For Hf2SiGeO8 (I-4), which strain along [100] under uniaxial stress gives a uniaxial stress of -9.100 GPa, within 0.900 GPa? Each run is a MACE-MPA-0 calculation in MACE. Runs can be made only at -3, -1.5, +1.5 and +3 %. Settings in between cannot be run.

The search begins at +3 %, with a result of 9.235 GPa. Because more stretching needs more tensile stress and the current value is too high, the next setting to try is -1.5 %. This yields -4.609 GPa.

By a linear estimate the target lies near -3.0 %. The nearest setting available is -3 %. Result: -9.038 GPa. The target was -9.100 GPa. This result is within the tolerance, so the search ends.